A survey of crystals that contain tellurium for a chosen density

Calculations with PBE in VASP are used to identify which of 12 crystals that contain tellurium reaches a density of 5.61 g/cm³, within 0.10 g/cm³, by taking the candidates one at a time.

For each candidate, the mean atomic mass is known in advance, as shown in the following table.

```
candidate      structure  mean atomic mass (u)
Na2TeO3             Pma2                  36.9
Zn5Te2SeS2          C222                  72.5
La4TeS3O4             Cm                  70.3
Na6TeSCl2             C2                  36.9
Rb3KPd6Te8            C2                 108.6
Sn4TeSe3           Pm-3m                 104.9
In4Te2SeS             Cm                 103.2
RbK3Te4Se           Imm2                  88.0
In2Cu2TeSe2S          C2                  84.3
Mg4Cd2Te3Se2S         Cm                  74.6
Cd6TeSe2S3          P3m1                  88.0
Pt3Te4              R-3m                 156.5
```

Since earlier results for crystals that contain tellurium show that a higher mean atomic mass mostly goes with a higher density, the mean atomic mass of each candidate serves as a guide in choosing which one to try.

1. The first candidate is Mg4Cd2Te3Se2S, and its density comes out as 4.04 g/cm³.
2. Because the last value is too low, the next candidate should have a higher mean atomic mass. In4Te2SeS, at 103.2 u, is chosen and yields 5.51 g/cm³.

This is within the tolerance around the target of 5.61 g/cm³, so the crystal sought has been found.